At which pressure does the density of YSc6InN8 (C2/m) come to 5.021 g/cm³, within 0.010 g/cm³? Calculations with PBE in Quantum ESPRESSO are used to answer this. Calculations are available only at the following settings: 0, 3, 6, 9 and 12 GPa.

The first setting tried is 12 GPa, and the value there is 5.311 g/cm³. It is known that pressure raises the density. With the current value too high, the next run therefore uses 9 GPa and returns 5.242 g/cm³. Drawing a straight line through the last two results gives about -0.6 GPa for the target. The run is made at 0 GPa, the nearest available setting, and yields 5.016 g/cm³. This value is acceptable, being within the tolerance, and the search concludes with three runs in all.